## Setting the volume per atom of FeO (rock salt) by varying the share of Fe replaced by Mg

Which share of Fe replaced by Mg gives FeO (rock salt) a volume per atom of 9.511 Å³, allowing 0.010 Å³? The answer comes from calculations with PBEsol, run in VASP 6.6.1. Runs can only be done at 0, 25, 50, 75 and 100 %. Nothing in between is available.

A first run at 0 % gives a value of 9.588 Å³. With the first run at an extreme setting giving too high a value, there was only one way to go, and 25 % was run next, giving 9.559 Å³. Joining the last two results by a straight line gives about 66 % for the target. At 75 %, the nearest setting, the result is 9.418 Å³. A straight line through the two latest runs crosses the target at about 42 %. The run at 50 %, nearest to this, gives 9.507 Å³. The target of 9.511 Å³ is met within the tolerance, and the search finishes after four runs.